Which of these 16 crystals that contain tin has a minimum direct gap of 1.3 eV, give or take 0.1 eV? One candidate at a time, r2SCAN calculations in VASP 6.6.1 answer that. From earlier calculations, the formation energy of each candidate is already known:

```
candidate    structure  formation energy (eV/atom)
SnCO4             R-3m                       −0.95
SrMoSnO6          P312                       −2.35
ZrSnPb2O6           Pm                       −2.19
Hf2GeSnO8           Cm                       −2.77
Si7SnC8          F-43m                       −0.15
Si2GeSnO8         Imm2                       −2.29
SnPb3S4           C2/m                       −0.60
Ba3Ti2SnO9        Cmm2                       −3.14
Mg4GeSn         P4/mmm                       −0.27
WSnO5               Cm                       −1.96
Zn2Cd3Sn3O8         C2                       −1.26
TiSn3Se8          R-3m                       −0.59
SrSnS3          P6_3mc                       −1.10
SrHf2SnO6         Amm2                       −3.23
Hf2Sn2SeS7          Cm                       −1.08
BaSrHfSnO6      P4/mmm                       −3.12
```

For crystals that contain tin, earlier results suggest that a higher formation energy usually comes with a smaller minimum direct gap, so the choice follows that trend.

First up is SrSnS3, which gives 0.6 eV.

Since the result is below the target, I picked WSnO5, with a lower formation energy of −1.96 eV/atom, and got 2.6 eV.

The last two results, joined by a straight line, reach the target at a formation energy of about −1.40 eV/atom. So next is Zn2Cd3Sn3O8, with −1.26 eV/atom, giving 1.3 eV.

It falls within the tolerance, so the crystal has been found.